### Locating the pressure at which LaIr3 (R-3m) attains a given change in volume per atom

Using UPET 0.3.1 with PET-OMat-S, we determine the pressure at which the change in volume per atom of LaIr3 (R-3m) comes to −3.16 %, allowing a tolerance of 0.40 %. Runs are limited to 4, 8, 12 and 16 GPa, and no intermediate settings are available.

We begin at 16 GPa, which gives −7.15 %.
At the extreme setting used first, the value was too low. Settings on one side are therefore the only ones left, and 8 GPa was tried next. It gave −3.96 %.
The last step went the right way but not far enough, so the next run is at 4 GPa, further on. It gives −2.09 %.
Between the neighbouring settings 4 GPa and 8 GPa the result passes the target of −3.16 %, but neither of them falls within the tolerance. Of the two, 8 GPa comes closest, with −3.96 %. Interpolating linearly, the target would be reached at about 6.3 GPa.

A summary of these runs, in the order in which they were performed, is given in the following table.

```
pressure (GPa),change in volume (%)
16,-7.15
8,-3.96
4,-2.09
```